A target elastic constant C44 among crystals of space group P3m1 that contain phosphorus

Target: an elastic constant C44 of 37.26 GPa, within 0.50 GPa. Candidates: 10 crystals of space group P3m1 that contain phosphorus. Each is calculated in turn with PET-OMAD-S, using UPET 0.3.1. Earlier calculations give the formation energy of each candidate:

| candidate | formation energy (eV/atom) |
|---|---|
| Al2AsP | -0.490 |
| Al3BAs2P2 | -0.273 |
| Ga6SbAs2P3 | -0.287 |
| Ga3AsP2 | -0.366 |
| Al2Ga2Sb3P | -0.167 |
| In2AsP | -0.192 |
| Al2Ga4Sb3P3 | -0.186 |
| Ga2AsP | -0.344 |
| Al2GaSb2P | -0.206 |
| AlBPN | -0.804 |

For crystals of space group P3m1 that contain phosphorus, a higher formation energy has mostly gone with a lower elastic constant C44 in earlier results, and the choice follows this.

The search starts with Ga2AsP, which gives 32.77 GPa. Too low, so next a crystal with a lower formation energy: Ga3AsP2, at -0.366 eV/atom. It gives 37.51 GPa. The search is over: this is the crystal sought. Total: two runs.